**Crystals that contain oxygen: picking a crystal by its band gap**

Among 9 crystals that contain oxygen, you look for a band gap of 5.8 eV, with a tolerance of 0.2 eV. The calculations run one by one in VASP with LAK. All calculations use geometries relaxed beforehand with PBEsol.

For each candidate you already know the mean atomic mass, as listed here.

```
candidate         structure  mean atomic mass (u)
AlFeBi2O6              C2/m                 59.68
SiO2                 C222_1                 20.03
SiO2               P4_12_12                 20.03
Mg3ZnO4                R-3m                 25.29
ZrHf2SnO8              Immm                 57.91
AuSbO2                 P3m1                 87.68
Ba2HfNbO6            P4/mmm                 64.21
MgZn3O4                Pmm2                 35.56
ZrSnO3     cubic perovskite                 51.59
```

Earlier results for crystals that contain oxygen show that a higher mean atomic mass mostly goes with a smaller band gap. We use this to choose the next candidate.

1. The first candidate is Ba2HfNbO6, and its band gap comes out as 0.0 eV.
2. Too low, so you choose SiO2 (C222_1), whose mean atomic mass is lower at 20.03 u. The calculation gives 5.9 eV.

The value is close enough to 5.8 eV, so this crystal is the answer.